Target: a band gap of 2.7 eV, within 0.2 eV. Candidates: 9 crystals of space group P3m1. Each is calculated in turn with HSE06@PBE, using GPAW. Relaxation of the structures was done first, with r2SCAN.

Already known for every candidate is its mean atomic mass:

```
candidate  mean atomic mass (u)
HgPbSe2                  141.43
Mg7CdO8                   25.66
Si5SnC6                   27.60
Si3CO8                    18.69
MgCdSeS                   61.94
Ga2InBP4                  48.62
AlBPN                     20.69
Si3SnO8                   27.58
Ga5In3N8                  50.32
```

Earlier results for crystals of space group P3m1 show that those with a higher mean atomic mass mostly have a smaller band gap. This guides the choice.

1. First candidate: Ga2InBP4, with 0.8 eV.
2. Too low, so next a crystal with a lower mean atomic mass: Si3CO8, at 18.69 u. It gives 7.1 eV.
3. To lower the result, the next crystal has a higher mean atomic mass: Si5SnC6, 27.60 u, giving 1.8 eV.
4. A straight line through the last two results puts the target at a mean atomic mass of about 26.09 u. Of those left, Mg7CdO8 (25.66 u) is nearest and gives 2.6 eV.

This crystal meets the target 2.7 eV, and the search ends.